## Finding the biaxial strain in the (0001) plane at which MgCd2Te3 (P3m1) reaches a target maximum zone-centre phonon frequency without LO shift

Here the biaxial strain in the (0001) plane is varied until the maximum zone-centre phonon frequency without LO shift of MgCd2Te3 (P3m1) comes to 250.29 cm⁻¹, allowing 0.50 cm⁻¹ either way. Each run is a PBEsol calculation in VASP 6.6.1. Runs can be set up at -1, 0, +1 and +2 %, but not at any setting other than these.

The first calculation is at 0 % and yields 256.34 cm⁻¹.

Since the result is too high and a single run cannot tell the direction, I checked +1 % as well. The result there is 252.87 cm⁻¹.

The linear estimate from the last two runs is about +1.7 %. The nearest setting I can use is +2 %, and it gives 250.08 cm⁻¹.

That is within tolerance of the target, so the search stops here.